Pressure as a control on the density of Ga4Te3S3 (Immm)

We sought the pressure at which the density of Ga4Te3S3 (Immm) reached 6.17 g/cm³ to within 0.02 g/cm³, using LDA calculations in SIESTA 5.4.2. The available runs covered 0, 1, 2 and 4 GPa and no other settings.

The first run, at 0 GPa, gave 5.85 g/cm³.

So far the value had been too low. As pressure raises the density, the search continued at 2 GPa, where the result was 6.02 g/cm³.

A straight line through the last two runs reached the target at about 3.8 GPa. The nearest available setting was 4 GPa, which gave 6.17 g/cm³.

This was within the tolerance, and the search ended after three runs.